This entry finds the biaxial strain in the (001) plane at which the volume per atom of Zn2TeS (P-4m2) reaches 25.424 Å³, within 0.040 Å³. Calculations with PET-OMat-S in UPET 0.3.1 supply each value. Only the settings 0, +1.2, +2.4 and +3.6 % are available for this search.

A first run at 0 % returns 24.683 Å³. The value so far is too low. Since stretching a crystal usually gives it more volume, the search moves to +2.4 %, which gives 25.181 Å³.

A straight line through the last two runs reaches the target at about +3.6 %. The nearest available setting is +3.6 %, and it gives 25.400 Å³. The value falls within the tolerance of the target, which ends the search.

The runs above are summarized in the next table, in the order in which they took place.

| strain (%) | volume per atom (Å³) |
|---|---|
| 0 | 24.683 |
| 2.4 | 25.181 |
| 3.6 | 25.400 |